Searching crystals of space group P2/m for a target density of states near the Fermi level

We searched 13 crystals of space group P2/m for one with a density of states near the Fermi level of 0.147 states/eV per atom, within 0.020 states/eV per atom. Each candidate was calculated in turn with r2SCAN in the unnamed code. The structures used here had been relaxed with PBEsol.

For each candidate, the table gives the known mean atomic mass.

```
candidate  mean atomic mass (u)
Co3Ni4Pd                   64.7
CoCu                       61.2
CrMoSe2C2                  55.0
ZrNbMo2                    94.0
Cr3RuAs4                   69.6
Cr3FeAs4                   63.9
TaNb2Re                   138.2
Co3Ni4Pt                   75.8
TiNb2Re                   105.0
Co8PdRu                    67.9
ErNbMo2                   113.0
Co3Ni4Cu                   59.4
FeNiP4                     39.7
```

For crystals of space group P2/m, earlier results show that the density of states near the Fermi level is mostly higher where the mean atomic mass is higher. The search made use of this. We began with CoCu, which gives 0.538 states/eV per atom. The result exceeds the target. FeNiP4, with its lower mean atomic mass of 39.7 u, gives 0.144 states/eV per atom. This is the crystal that was sought.